Strain along [11-20] under uniaxial stress required for a target minimum direct gap in BN (R3m)

We want to find the strain along [11-20] under uniaxial stress that brings the minimum direct gap of BN (R3m) to 4.734 eV, within 0.006 eV. The minimum direct gap is calculated with OFR2, using VASP. The crystal structures had been relaxed with r2SCAN+rVV10 before these calculations were run. Runs are possible at -2, -1, 0, +1 and +2 % and at no other setting.

Starting at 0 %, the calculation gives 4.811 eV. The value is too high, and a single run does not indicate the direction. A second run at -1 % therefore follows, and it gives 4.828 eV. The last step went the wrong way, so the next run is at +2 %, on the other side. It gives 4.731 eV. This is within the tolerance, so the search ends here after three runs. Interpolation between the runs puts the exact value of 4.734 eV at about +1.92 %.